# Which biaxial strain in the (11-20) plane brings Ge3N4 (P6_3/m) to the desired band gap

The task was to determine the biaxial strain in the (11-20) plane that brings the band gap of Ge3N4 (P6_3/m) to 1.671 eV within 0.020 eV. I used PBEsol in VASP 6.6.1 for this. Please keep in mind that the runs are restricted to 0, +1, +2 and +3 %.

The first run, at 0 %, gave 2.133 eV.

With the extreme setting of the first run giving too high a result, every remaining candidate lay on a single side of it. Of these, +1 % was tried next, and the calculation returned 2.029 eV.

The value moved toward the target without reaching it. Continuing in the same direction, the run at +3 % gave 1.676 eV.

With 1.676 eV at +3 %, the target of 1.671 eV is met, after three runs.

I have collected all of these runs in the following table, in chronological order.

\begin{tabular}{lr}
\hline
strain (\%) & band gap (eV) \\
\hline
0 & 2.133 \\
1 & 2.029 \\
3 & 1.676 \\
\hline
\end{tabular}